Looking for an ionisation energy of 4.5 eV within 0.1 eV among 9 films that contain sulfur, calculating one candidate at a time with rSCAN in GPAW 26.7.0. The structures used here were relaxed with PBEsol first.

Each candidate's band gap is known from previous calculations and listed below.

| candidate | crystal structure | film | band gap (eV) |
|---|---|---|---|
| LiGaS2(10-10) | P-3m1 | 18.3 Å | 1.7 |
| GeS2(110) | I-42d | 9.8 Å | 2.3 |
| CuAsS(100) | Pnma | 11.3 Å | 0.3 |
| Zn3Te2S(11-20) | P3m1 | 6.2 Å | 2.1 |
| ZnSiCS(11-20) | – | 8 Å, S at the surface | 1.0 |
| Zn3Se2S(100) | Cmc2_1 | 11.7 Å | 2.7 |
| InCuTeS(11-20) | R3m | 4.2 Å | 1.4 |
| In2CS(11-20) | R3m | 7.6 Å | 0.8 |
| GaInTeS(100) | Pmn2_1 | 8.2 Å | 0.6 |

In earlier results for films that contain sulfur, those with a larger band gap mostly showed a higher ionisation energy. So we lean on the band gap when choosing.

We started with ZnSiCS(11-20). Its ionisation energy comes out at 5.0 eV. Since the value exceeds the target, the next candidate is GaInTeS(100), whose band gap is smaller at 0.6 eV. Its result is 5.6 eV. That went the wrong way for GaInTeS(100). Band gap clearly isn't the whole story, but the search goes on. Since the value exceeds the target, the next candidate is CuAsS(100), whose band gap is smaller at 0.3 eV. Its result is 4.5 eV. CuAsS(100) does it, with 4.5 eV. That is three runs in total.